A crystal with a prescribed density of states near the Fermi level from among crystals of space group C2/m that contain nickel

The question here is which of 10 crystals of space group C2/m that contain nickel has a density of states near the Fermi level of 0.67 states/eV per atom, to within 0.01 states/eV per atom. I calculated the density of states near the Fermi level of the candidates one after another with r2SCAN, using the unnamed code.

The following table gives the previously calculated volume per atom for each candidate.

```json
[
  {"candidate": "Ni2Cu5", "volume per atom (Å³)": 11.1},
  {"candidate": "Ni5Si3Ge2", "volume per atom (Å³)": 12.7},
  {"candidate": "In2Ni3Bi2", "volume per atom (Å³)": 19.6},
  {"candidate": "HfCoNiSi2", "volume per atom (Å³)": 13.2},
  {"candidate": "Ni3Se4", "volume per atom (Å³)": 16.6},
  {"candidate": "Fe4Ni3", "volume per atom (Å³)": 11.6},
  {"candidate": "Ni3Sn2Sb2", "volume per atom (Å³)": 18.1},
  {"candidate": "NiCuAg2Sn4", "volume per atom (Å³)": 20.3},
  {"candidate": "Al5Ni", "volume per atom (Å³)": 14.5},
  {"candidate": "NiCuAu2Sn4", "volume per atom (Å³)": 20.1}
]
```

I chose candidates using a trend seen in earlier results for crystals of space group C2/m that contain nickel: those with a larger volume per atom mostly have a lower density of states near the Fermi level.

My first calculation was for HfCoNiSi2, giving 0.62 states/eV per atom.

The result lies below the target, which calls for a smaller volume per atom. I took Fe4Ni3, at 11.6 Å³, and its calculation gave 0.67 states/eV per atom.

This matches the target of 0.67 states/eV per atom within the tolerance, so the search ended here after two runs.